Finding the biaxial strain in the (001) plane that gives Si3Sn9O16 (C222) a chosen band gap

We look for the biaxial strain in the (001) plane at which Si3Sn9O16 (C222) has a band gap of 1.985 eV, within 0.050 eV, using r2SCAN in VASP. We can run the calculations at -3, -1.5, 0, +1.5 and +3 %, and at no other settings.

Starting at 0 %, we get 1.506 eV. We are below the target and cannot yet tell which way to move, so we run at +1.5 %. The result is 1.772 eV. A straight line through the last two runs reaches the target at about +2.7 %. The nearest available setting is +3 %, which gives 2.001 eV. The result lies within the tolerance, and the search is done after three runs.